For ZrHfCN (R3m), the volume per atom depends on the biaxial strain in the (0001) plane. The aim is to find the setting that gives 12.30 Å³ within a tolerance of 0.05 Å³, and SevenNet-l3i5 calculations in SevenNet are used for this. The settings at which a calculation may be performed are restricted to -3, -1.5, 0, +1.5 and +3 %.

At +3 %, the calculation yields 12.90 Å³.

The next setting is fixed by the observation that stretching a crystal usually gives it more volume. As the present value is too high, the run is made at +1.5 %. It gives 12.67 Å³.

The linear estimate from the last two runs is about -0.9 %. Since -1.5 % is the nearest available setting, it is chosen, and it gives 12.20 Å³.

As the target lies between the outcomes at -1.5 % and +1.5 %, the next run is placed at 0 %. This yields 12.43 Å³.

The search is ended without success. Although 12.30 Å³ is bracketed by the results for -1.5 % and 0 %, both lie outside the tolerance. The best available setting is -1.5 %, with 12.20 Å³, while interpolation suggests that the target would be reached at about -0.8 %.

All runs described above are listed below in the order in which they were carried out.

```
strain (%),volume per atom (Å³)
3,12.90
1.5,12.67
-1.5,12.20
0,12.43
```